The question here is which of 8 crystals of two elements has a Debye temperature of 531 K, within 10 K. The Debye temperature is calculated one candidate at a time with PBEsol in the unnamed plane-wave code.

Previous calculations have established the volume per atom of each candidate. These values are collected here.

| candidate | structure | volume per atom (Å³) |
|---|---|---|
| ThMg2 | cubic Laves | 25.2 |
| Co3O4 | Fd-3m | 9.1 |
| AlAg | P-3m1 | 16.3 |
| W4C3 | Cmmm | 11.1 |
| VCu3 | P4/mmm | 11.7 |
| Ti3Cu2 | I4/mmm | 14.4 |
| InAg5 | R32 | 17.3 |
| Al2Co | antifluorite | 14.7 |

The choice of candidates is guided by earlier results for crystals of two elements, in which a larger volume per atom mostly came with a lower Debye temperature. Starting with Co3O4, we obtain a Debye temperature of 580 K. The result lies above the target. We therefore move to a larger volume per atom and calculate W4C3 (11.1 Å³), which yields 530 K. It matches the target of 531 K within the tolerance, and the search stops after two runs.